Which of 10 crystals of three elements has a density of 5.7 g/cm³, within 0.1 g/cm³? I calculate the density with PET-OMat-S in UPET, one candidate at a time.

The following list shows the mean atomic mass of all candidates, which is available before the search begins.

| candidate | mean atomic mass (u) |
|---|---|
| MgSiP2 (Pna2_1) | 28.58 |
| NiPtSi4 (R-3m) | 61.02 |
| Mg6SnSb (Amm2) | 48.29 |
| PbIBr (P4/nmm) | 138.00 |
| Co2PtSi6 (P-3m1) | 53.50 |
| Ba6Ni5O15 (R32) | 52.21 |
| Al3In5N8 (P3m1) | 47.94 |
| CaAg3Pt2 (P6/mmm) | 125.64 |
| Nb2Si3C5 (R3m) | 33.01 |
| Nb4GaSe8 (F-43m) | 82.55 |

Earlier results on crystals of three elements link a higher mean atomic mass to a higher density in most cases, and I rely on that when picking candidates.

For MgSiP2, the first crystal I calculate, the result is 2.2 g/cm³. Since the value is too low, I choose a crystal with a higher mean atomic mass, namely Nb4GaSe8 at 82.55 u. Its result is 6.0 g/cm³. Since the value is too high, I choose a crystal with a lower mean atomic mass, namely NiPtSi4 at 61.02 u. Its result is 6.8 g/cm³. I expected NiPtSi4 to come closer, but its result moved away from the target. The mean atomic mass is clearly not all that counts, so I continue. Since the value is too high, I choose a crystal with a lower mean atomic mass, namely Al3In5N8 at 47.94 u. Its result is 5.7 g/cm³. This crystal meets the requirement, so no further candidates need to be checked.